The aim is to find the strain along [001] under uniaxial stress at which Ti2WSnS8 (C2/m) has a transverse strain of -0.377 % within 0.040 %, using PBE calculations in CP2K. Runs are available only at -2, -1, +1 and +2 %.

At -1 %, the starting point, the result is 0.165 %. The current value is too high, and a crystal that is stretched in one direction usually shrinks across it. This points to +1 % as the next setting. It gives -0.185 %. A straight line through the last two runs reaches the target at about +2.1 %. The nearest available setting, +2 %, gives -0.362 %. This is within the tolerance, and the search ends.